At which shear strain between [001] and [100] does the mean nearest-neighbour distance of Sc2AlN3 (Immm) reach 2.12 Å, within 0.01 Å? Calculations with PET-OMAD-S in UPET 0.3.1 answer this. The available settings are 0, +2.25, +4.5 and +6.75 %, and no others.

At +4.5 %, the first run gives 2.07 Å. This is too low. One run does not show which way to go. So a second run is made at +6.75 %. It gives 2.04 Å. Draw a straight line through the last two results. It meets the target near +0.7 %. So the next run is at 0 %, which gives 2.12 Å. This meets the target 2.12 Å. No further runs are needed.